For GaSe (P6_3mc), the aim was to find the biaxial strain in the (0001) plane at which the mean nearest-neighbour distance reaches 2.4363 Å, to within 0.0020 Å. The calculations were made with r2SCAN+D3(BJ)-ATM in the unnamed code. Runs are possible only at the following settings: -2.4, -1.2, 0, +1.2 and +2.4 %.

A first run at 0 % gave a value of 2.4447 Å. With the result too high, I relied on the fact that stretching a crystal usually moves its atoms apart. That points towards -2.4 %, which gave 2.4299 Å.

The last two runs, joined by a straight line, suggest about -1.4 %. At -1.2 %, the nearest setting available, the result was 2.4372 Å. As this is within the tolerance, no further runs were needed. The search took three runs in total.